For ZrOs2 (P6_3/mmc), we want to find the biaxial strain in the (0001) plane at which the density of states near the Fermi level comes to 0.772 states/eV per atom, within 0.008 states/eV per atom. We answer this with calculations using LAK in VASP. Before these calculations, the crystal structures had been relaxed with r2SCAN. The settings available to us are limited to -2.4, -1.2, 0, +1.2 and +2.4 %, so the search has to stay within these values.

As a starting point we choose 0 %, and the calculation gives 0.828 states/eV per atom.
The value is above the target. With only one result, we do not yet know which direction lowers it, so we try -2.4 % next and get 0.754 states/eV per atom.
Since the target is between what we found at -2.4 % and at 0 %, we next run at -1.2 %, which sits between these settings. The result is 0.792 states/eV per atom.
Between -2.4 % and -1.2 % there is no further setting to try, and the target of 0.772 states/eV per atom falls between their results. Since neither lies within the tolerance, no setting matches. Of the two, -2.4 % comes closest, giving 0.754 states/eV per atom. Joining the two results by a straight line, we would reach the target at about -1.8 %.